For GaAs (wurtzite) I look for the biaxial strain in the (11-20) plane that brings the strain normal to the plane to -0.903 % within 0.200 %. The runs are PET-OMAD-S calculations done in UPET 0.3.1. The available settings are limited to -3, -1.5, +1.5 and +3 %. No other settings can be run.

The run at +3 % comes first and gives -1.517 %.

With the value too low at this point, I use the fact that a crystal that is stretched in a plane usually gets thinner across it. Accordingly I run -1.5 % next, which gives 1.047 %.

From the last two runs, a straight line points to about +1.9 %. At +1.5 %, the nearest available setting, the result is -0.824 %.

This is within the tolerance, so I stop here.